The aim is to find the biaxial strain in the (0001) plane at which As (R-3m) has a density of 5.66 g/cm³ (within 0.01 g/cm³), using rev-vdW-DF2 calculations carried out with VASP 6.6.1. Runs are restricted to -2.4, -1.2, 0, +1.2 and +2.4 %.

Starting at +1.2 %, the calculation yields 5.63 g/cm³. So far the result is too low, and stretching a crystal usually lowers its density. The search therefore moves to −1.2 %, where the value is 5.71 g/cm³. Joining the last two runs by a straight line gives an estimate of about +0.3 %, and the closest setting that can be used, 0 %, gives 5.66 g/cm³. That is close enough to 5.66 g/cm³, and the search concludes after three runs.